**Among crystals of space group P6_3/mmc that contain carbon, a crystal with the wanted Debye temperature**

Among 8 crystals of space group P6_3/mmc that contain carbon, we look for one whose Debye temperature comes to 695 K, with a tolerance of 10 K. We compute the Debye temperature candidate by candidate, using MACE-MPA-0 in MACE 0.3.16.

Each candidate's mean nearest-neighbour distance is known from earlier calculations. The values are as follows.

\begin{tabular}{lr}
\hline
candidate & mean nearest-neighbour distance (Å) \\
\hline
Ti3AlC2 & 2.232 \\
Zr2SeC & 2.461 \\
NbMnC2 & 2.096 \\
Sb2CS & 2.603 \\
Hf2AlC & 2.447 \\
V3AlC2 & 2.132 \\
Zr4AlC3 & 2.389 \\
Zr2RuC & 2.433 \\
\hline
\end{tabular}

Earlier results show a trend for crystals of space group P6_3/mmc that contain carbon. When their mean nearest-neighbour distance is larger, their Debye temperature is mostly lower, so I let this guide the choice.

The first candidate is Hf2AlC, and its Debye temperature is 400 K. To raise the result, we look for a crystal with a smaller mean nearest-neighbour distance. V3AlC2, at 2.132 Å, gives 753 K. A straight line through the last two results places the target at a mean nearest-neighbour distance of about 2.184 Å. Of the remaining candidates, Ti3AlC2 comes closest (2.232 Å), and it gives 697 K. The result falls within the tolerance, so this is the crystal the search is after.